### Finding the right band gap among crystals with the zinc-blende structure

Calculations with PBE+D3(BJ) in GPAW 26.7.0, made one candidate at a time, are used to find which of 13 crystals with the zinc-blende structure reaches a band gap of 3.3 eV, within 0.1 eV. Earlier calculations already give the mean nearest-neighbour distance of each candidate, as the table below shows.

| candidate | mean nearest-neighbour distance (Å) |
|---|---|
| GaN | 1.9798 |
| GaSe | 2.6417 |
| CdTe | 2.8131 |
| CuCl | 2.3187 |
| AgI | 2.8206 |
| InN | 2.1665 |
| AlP | 2.3629 |
| SiC | 1.8873 |
| AlN | 1.8976 |
| ZnO | 1.9856 |
| BN | 1.5609 |
| GaAs | 2.4689 |
| GaS | 2.5270 |

Looking at earlier results for crystals with the zinc-blende structure, a larger mean nearest-neighbour distance generally comes with a smaller band gap. This trend, limited to crystals with the zinc-blende structure, shapes the search.

1. First up is ZnO: its band gap comes out at 0.7 eV.
2. Since the value is below the target, a crystal with a smaller mean nearest-neighbour distance comes next. BN, whose mean nearest-neighbour distance is 1.5609 Å, yields 4.5 eV.
3. That is too high, so the next candidate should have a larger mean nearest-neighbour distance: AlN, with 1.8976 Å. It gives 3.3 eV.

With that result, the search has found its crystal, after three runs.